Which of 12 crystals of space group R-3m has a volume per atom of 13.891 Å³, within 0.400 Å³? We calculate the volume per atom for one candidate at a time, with r2SCAN in VASP 6.6.1. Each candidate's mean atomic mass is already available:

\begin{tabular}{lr}
\hline
candidate & mean atomic mass (u) \\
\hline
Rb2Sn2O3 & 65.19 \\
KGaO2 & 35.20 \\
BaGeF6 & 40.49 \\
Rh & 102.91 \\
SrGaCu2 & 71.11 \\
MgGeAs2 & 61.69 \\
NbMoSi2 & 61.26 \\
TaGaO2 & 70.67 \\
Zr7Co6 & 76.32 \\
Ti2SiN & 34.46 \\
InBiTe2 & 144.75 \\
NaAsF4 & 28.98 \\
\hline
\end{tabular}

Earlier results show a rule for crystals of space group R-3m: if the mean atomic mass is higher, the volume per atom is mostly larger too. The choice follows this rule.

1. First comes KGaO2: 12.137 Å³.
2. Too low. We pick a crystal with a higher mean atomic mass, BaGeF6 (40.49 u), and get 13.771 Å³.

That is close enough to the target of 13.891 Å³, so this crystal is the answer.